At what biaxial strain in the (110) plane does the volume per atom of LuH2 (fluorite) reach 10.440 Å³, to within 0.020 Å³? We answer this with calculations using r2SCAN+D3(BJ) in VASP 6.6.1. We are restricted to the settings -0.75, 0, +0.75 and +1.5 %, and no other runs can be performed.

A first calculation at 0 % yields 10.327 Å³. So far the value is too low. Since stretching a crystal usually gives it more volume, the next setting should lie on the side that corrects this, and we therefore try +0.75 %, which gives 10.444 Å³. The result lies within the tolerance, and the search for 10.440 Å³ is complete after two runs.